Tuning the density of Li2HfF6 (P-31m) by pressure

The aim is to determine at which pressure the density of Li2HfF6 (P-31m) reaches 5.72 g/cm³, within 0.03 g/cm³. This is addressed with calculations at the rev-vdW-DF2 level in CP2K 2026.2. Calculations are available only at 0, 3, 6 and 9 GPa.

A first calculation at 0 GPa yields 5.09 g/cm³. The value obtained so far is too low. Since pressure raises the density, the next setting is 6 GPa, which gives 5.53 g/cm³.

A straight line through the last two runs reaches the target at about 8.6 GPa. The nearest available setting lies at 9 GPa, where the result is 5.70 g/cm³. This lies within the tolerance, and no further runs are required.

A complete list of the runs, in the order in which they were made, is given in the table below.

| pressure (GPa) | density (g/cm³) |
|---|---|
| 0 | 5.09 |
| 6 | 5.53 |
| 9 | 5.70 |